The volume per atom was to come to 25.0 Å³, within 0.6 Å³, for one of 16 crystals that contain indium. The candidates were calculated singly with PBE in VASP 6.6.1.

The table below lists the known mean atomic mass of each candidate.

| candidate | mean atomic mass (u) |
|---|---|
| InAgS2 (I-42d) | 71.70 |
| ZrMnInAu (P4mm) | 114.49 |
| Ga3In4As7 (R3m) | 85.21 |
| LaIn6Fe3 (Pmmn) | 99.54 |
| In2CdSiO6 (P4/mmm) | 46.61 |
| InAsTeS2 (Imm2) | 76.29 |
| AlGa2InP4 (R3m) | 50.64 |
| AlIn2As2N (P3m1) | 70.08 |
| Al2In3As3N2 (Cm) | 65.12 |
| Y12InNi6 (Im-3) | 80.73 |
| Sc4Al2InN7 (R3m) | 31.90 |
| NbInS2O2 (Cmmm) | 50.64 |
| InNi2Sb (P4/mmm) | 88.49 |
| InAlN2 (Pmn2_1) | 42.45 |
| Sc2GaInCd2O8 (C2/m) | 44.80 |
| Cr6InP4 (P-6m2) | 50.06 |

Among crystals that contain indium, earlier results had shown that the volume per atom was mostly larger where the mean atomic mass was higher. The candidates were picked with this in mind.

InAsTeS2 came first and gave a volume per atom of 31.5 Å³.

This was too high, so a crystal with a lower mean atomic mass came next: AlGa2InP4, whose mean atomic mass was 50.64 u. It gave 22.2 Å³.

A straight line through the last two results put the target at a mean atomic mass of about 58.36 u. Of the candidates left, Al2In3As3N2 came nearest, at 65.12 u, and gave 20.4 Å³.

With Al2In3As3N2, the result moved away from the target despite its mean atomic mass. The rule of thumb did not hold here, and the search went on. Since the value fell short of the target, InAgS2, with its higher mean atomic mass of 71.70 u, was taken next, giving 25.2 Å³.

InAgS2 met the target of 25.0 Å³ with 25.2 Å³, after four runs.